The goal is a band gap of 3.306 eV for Mg2AlCuSe4 (I-42m), within 0.007 eV, by adjusting the biaxial strain in the (100) plane. The runs below were done with DD-r2SCANH in the unnamed plane-wave code. Before these calculations, the structures had been relaxed with a different method, HSE06. Only the following settings can be run: -3, -1.5, 0, +1.5 and +3 %.

I started at +3 %, which gives 3.145 eV. At an end of the range, the first value was too low. There is nothing further out to try, so the search steps inward to 0 %, where the value is 3.264 eV. A linear estimate based on the last two runs suggests −1.1 %. The closest setting is −1.5 %, and the calculation there gives 3.293 eV. The result moved toward the target but did not reach it. A run further along, at −3 %, gives 3.326 eV. The search ends without a match. Settings −3 % and −1.5 % are neighbours, and their results bracket 3.306 eV, yet both fall outside the tolerance. Of the two, −1.5 % comes closest at 3.293 eV. Interpolating linearly between them puts the target at roughly −2.1 %.